Problem: which of the 14 crystals of three elements has a band gap of 1.2 eV, to within 0.1 eV? The band gap is calculated with B3LYP in PySCF, one candidate at a time. Before these calculations, the structures were relaxed with PBE. For every candidate the mean atomic mass is known in advance:

```
candidate              mean atomic mass (u)
Al3GaSb4 (P-43m)                       79.7
Al3AsP2 (P3m1)                         36.3
Hg2TeSe (P-4m2)                       151.9
Al4SbP3 (Amm2)                         40.3
Ge2TeS (Pm)                            76.2
Ag3AuCl4 (P-43m)                       82.8
Pb2TeS (Pm)                           143.5
Cd3SeS2 (P3m1)                         80.1
Al4As3P (P-43m)                        45.5
Cd2AsCl (P3m1)                         83.8
Cd2SeS (P6_3mc)                        84.0
Al4AsP3 (Amm2)                         34.5
ZrPtGe (half-Heusler)                 119.6
SiGeO4 (F-43m)                         27.5
```

For crystals of three elements, earlier results show the band gap is mostly smaller where the mean atomic mass is higher. That points the way.

First, Cd2AsCl: 0.0 eV.

Too low. We therefore take Al4As3P, whose mean atomic mass is lower (45.5 u), and obtain 2.9 eV.

A straight line through the last two results puts the target at a mean atomic mass of about 68.0 u. Of those left, Ge2TeS is nearest (76.2 u) and gives 1.2 eV.

This crystal therefore meets the requirement, which ends the search.